The mean nearest-neighbour distance of GaAl3As4 (Amm2) as the share of As replaced by Sb is varied

This section finds the share of As replaced by Sb that gives GaAl3As4 (Amm2) a mean nearest-neighbour distance of 2.60 Å, within 0.01 Å. All runs used PET-OMat-S as implemented in UPET 0.3.1. Only 0, 25, 50, 75 and 100 % are available as settings for the runs.

At 100 %, the result is 2.69 Å.

The first run, at one end of the range of settings, gave a value above the target. All remaining settings lay on one side of it. We therefore ran 75 % next, which gave 2.60 Å.

The target was 2.60 Å, and this result is within the tolerance. The search ended after two runs.